### Finding the biaxial strain in the (001) plane that gives YSc3In2N6 (Amm2) a chosen volume per atom

For YSc3In2N6 (Amm2), the volume per atom is to be brought to 11.85 Å³ within 0.02 Å³ by choosing the biaxial strain in the (001) plane. Runs use PBEsol in Quantum ESPRESSO. Runs are possible only at -3.6, -2.4, -1.2 and 0 %.

First run at 0 %: the result is 12.20 Å³. The value so far is too high. Since stretching a crystal usually gives it more volume, the next setting is -1.2 %, on the side this points to. It gives 12.03 Å³. A straight line through the last two runs reaches the target at about -2.5 %. The nearest available setting, -2.4 %, gives 11.88 Å³. The last step went the right way but not far enough. Next is -3.6 %, which gives 11.80 Å³. No setting meets the tolerance. The target of 11.85 Å³ lies between the results for -3.6 % and -2.4 %, which are neighbouring settings, but neither is close enough. The nearer is -2.4 %, at 11.88 Å³. A straight line between the two results reaches 11.85 Å³ at about -2.9 %.